Biaxial strain in the (001) plane as a means to set the volume per atom of CoNi3Pt2Si6 (P4mm)

For CoNi3Pt2Si6 (P4mm), the volume per atom is to reach 12.45 Å³, within 0.01 Å³. The biaxial strain in the (001) plane needed for this is found with SevenNet-l3i5 calculations in SevenNet 0.13.0. The calculations cover only the settings -0.5, 0, +0.5 and +1 %.

The search starts at 0 %. This gives 12.51 Å³. The next run uses −0.5 % and gives 12.45 Å³. This choice follows from the last result, which was too high, and from the fact that stretching a crystal usually gives it more volume. With this, the target is reached. Two runs were needed in total.